We sought the strain along [100] under uniaxial stress at which the volume per atom of W2Si3Ge (Cmmm) reached 14.16 Å³ to within 0.01 Å³, using SevenNet-0 calculations in SevenNet. The search was limited to the settings for which runs were possible, namely -3, -2, -1 and 0 %.

A first run at -1 % gave 14.12 Å³. 0 % came next and gave 14.17 Å³. It was chosen because the value had been too low and stretching a crystal usually gives it more volume. That result lay close enough to the target of 14.16 Å³, so no further runs were made. By interpolation, the setting for exactly 14.16 Å³ was about -0.20 %.